The task is to find the pressure that gives Al2GaInN4 (I-4) a minimum direct gap of 3.49 eV. The result may differ from the target by 0.02 eV. Each run uses G0W0@PBE in VASP 6.6.1. Before these calculations, the structures were relaxed with another method. That method was PBEsol. We can run calculations at the following settings only: 0, 2.5, 5, 7.5 and 10 GPa.

The first setting tried is 0 GPa. The calculation gives 3.28 eV.

The first run was made at a setting at one end of the range, and its value was too low, so only settings on one side remain. The next run therefore uses 5 GPa, which gives 3.48 eV.

This value is close enough to 3.49 eV. The search ends after two runs.